### Screening films with (100) faces for a target ionisation energy

Problem: find a crystal among 14 films with (100) faces with an ionisation energy of 7.64 eV, within 0.20 eV. Method: calculate the ionisation energy with PBEsol in Quantum ESPRESSO 7.5, candidate by candidate. From earlier calculations we know the band gap of each candidate. These values are collected below.

```
candidate       crystal structure    film  band gap (eV)
Cu2AgCl3(100)               I-4m2   7.5 Å           0.91
Sc5InN6(100)                 C2/m   9.6 Å           0.57
CsHF2(100)                 I4/mcm  12.2 Å           6.39
HgTe(100)             zinc blende  11.5 Å           0.36
AlPO4(100)                    I-4   7.6 Å           3.74
GaB2N3(100)                  Imm2   5.4 Å           2.36
MnZnCl2F2(100)               Cmmm   6.8 Å           1.22
Ga2InSb3(100)                Imm2   4.4 Å           0.95
AlBN2(100)                 Pmn2_1  12.7 Å           2.81
Y2O3(100)                    C2/m  11.3 Å           3.56
YCrO3(100)                   Pnma   5.5 Å           0.40
BaTa2O6(100)                 Pbam   6.1 Å           2.87
Ga3AsP2(100)                 Imm2   7.8 Å           1.06
AlGaInAs3(100)               Imm2   8.2 Å           0.90
```

The choice is guided by earlier results for films with (100) faces, in which a larger band gap mostly comes with a higher ionisation energy. We begin with AlBN2(100). Its ionisation energy comes out as 5.06 eV. Too low. A larger band gap should help, so the next candidate is CsHF2(100), with a band gap of 6.39 eV. It gives 7.57 eV. The search is therefore complete after two runs, and this crystal is the answer.